The aim is to find the biaxial strain in the (0001) plane at which ZnCdTeSe (P3m1) has a volume per atom of 28.19 Å³, to within 0.04 Å³. I use Stillinger-Weber in LAMMPS 22 Jul 2025. The settings I can compute are limited to -1, -0.5, 0, +0.5 and +1 %.

Starting at -1 %, I get 27.49 Å³. So far the result is too low. Because stretching a crystal usually gives it more volume, the next run used -0.5 %. It gives 27.66 Å³.

The linear estimate from the last two runs is about +1.06 %. I run the closest setting, +1 %, and get 28.19 Å³. This result lies within the tolerance of the target, and I stop after three runs.